### Identifying a crystal with a given maximum zone-centre phonon frequency without LO shift among crystals of two elements

To determine which of 13 crystals of two elements has a maximum zone-centre phonon frequency without LO shift of 289.96 cm⁻¹ (tolerance 10.00 cm⁻¹), successive PBE+D3(BJ) calculations were performed in GPAW 26.7.0, one candidate at a time. Below, the candidates are listed together with their previously known mean atomic mass.

\begin{tabular}{lr}
\hline
candidate & mean atomic mass (u) \\
\hline
LiCl (rock salt) & 21 \\
CdTe (wurtzite) & 120 \\
HfS3 (P2\_1/m) & 69 \\
BP (zinc blende) & 21 \\
As2Te3 (C2/m) & 107 \\
TaTe2 (P6\_3/mmc) & 145 \\
TiS3 (P2\_1/m) & 36 \\
PtTe2 (CdI2 type) & 150 \\
As2Se3 (C2/m) & 77 \\
CuSe3 (P4/mmm) & 75 \\
HfTe2 (CdI2 type) & 145 \\
Al2Cu (antifluorite) & 39 \\
CuBr (P4/nmm) & 72 \\
\hline
\end{tabular}

In previous work on crystals of two elements, crystals with a higher mean atomic mass were found for the most part to have a lower maximum zone-centre phonon frequency without LO shift. This observation informed the order in which candidates were examined.

We began with As2Te3, for which the maximum zone-centre phonon frequency without LO shift was calculated to be 190.97 cm⁻¹.

To raise the value, a candidate with a lower mean atomic mass was selected. CuSe3, with 75 u, gave 291.37 cm⁻¹.

As the value lies within the tolerance, this is the crystal sought, found after two runs.